The question is at which biaxial strain in the (111) plane the strain normal to the plane of PbSe (rock salt) reaches 0.5 %, within 0.1 %. Calculations with LDA in GPAW 26.7.0 answer it. Runs are available only at -1, -0.5, +0.5 and +1 %.

The first setting is +0.5 %. It gives -0.6 %.

So far the result is too low. Because a crystal that is stretched in a plane usually gets thinner across it, the search moved to -0.5 %. That run gave 0.6 %.

No further runs are needed. The tolerance is met.